The aim is to identify, from 9 films with (10-10) faces, a crystal whose surface energy equals 0.631 J/m² with a tolerance of 0.080 J/m². Candidates are calculated one after another with EAM in LAMMPS. Earlier calculations provide the mean nearest-neighbour distance for every candidate, as summarised in the following table.

```
candidate,crystal structure,film,mean nearest-neighbour distance (Å)
Ag(10-10),P6_3/mmc,4.9 Å,2.8333
AuPt(10-10),R-3m,5.8 Å,2.7197
AlAg(10-10),R-3m,4.2 Å,2.7697
Mg(10-10),hcp,11.0 Å,3.1392
Ni2Cu7(10-10),P-31m,3.7 Å,2.4919
Al2Cu(10-10),P-3m1,14.7 Å,2.6160
Mg5Pb(10-10),P-62m,4.8 Å,3.1859
FeNi(10-10),R-3m,5.8 Å,2.4478
TaCo2(10-10),P6_3/mmc,8.3 Å,2.4661
```

The choice of candidates is guided by the observation, from earlier results for films with (10-10) faces, that a larger mean nearest-neighbour distance tends to coincide with a lower surface energy. The initial calculation, for Al2Cu(10-10), returns a surface energy of 1.300 J/m². As this exceeds the target, a crystal with a larger mean nearest-neighbour distance is chosen next: Ag(10-10), with 2.8333 Å, which gives 0.651 J/m². The target is met by Ag(10-10), at 0.651 J/m², after two runs.